# Which biaxial strain in its plane brings the electron affinity of WMoS4 (single layer) to a set value

The question is which biaxial strain in its plane gives WMoS4 (single layer) an electron affinity of 3.896 eV, to within 0.030 eV, and it is answered by HSE06@PBE calculations in GPAW 26.7.0. The calculations use crystal structures that had already been relaxed with another method, PBE. Here the available settings are 0, +1, +2 and +4 %, and results exist for no others.

At +4 %, the first run gives a value of 4.373 eV. We started at one end of the available settings, and the value there is too high. Only the settings on the opposite side can help, so the next run uses +1 % and yields 3.894 eV. With this result inside the tolerance, the search is finished.